For SrLi2Ta2O7 (I4/mmm), the biaxial strain in the (001) plane giving a band gap of 3.360 eV within 0.005 eV is located with HSE03 calculations in the unnamed plane-wave code. Before the calculations, each structure was relaxed with PBE. The accessible settings are limited to -1.2, 0, +1.2 and +2.4 %.

Starting at 0 %, the result is 3.394 eV. Too high, but with one run the direction is unknown. A second run at -1.2 % gives 3.421 eV. A straight line through the last two runs reaches the target at about +1.5 %. The nearest available setting, +1.2 %, gives 3.357 eV. The result matches the target of 3.360 eV within tolerance, and no further runs are needed.